I searched for the strain along [001] under uniaxial stress at which the mean nearest-neighbour distance of Zn7HgTe7Se (Pm) comes to 2.6373 Å, with a tolerance of 0.0010 Å, running PET-OMat-S in UPET 0.3.1. Keep in mind that I can only compute at -2, -1, 0, +1 and +2 %.

My first run was at −1 %, which gives 2.6452 Å.

So far the value is too high. We know that stretching a crystal usually moves its atoms apart, so the next setting I tried was −2 %. It gave 2.6376 Å.

Since this is within the tolerance, I ended the search here.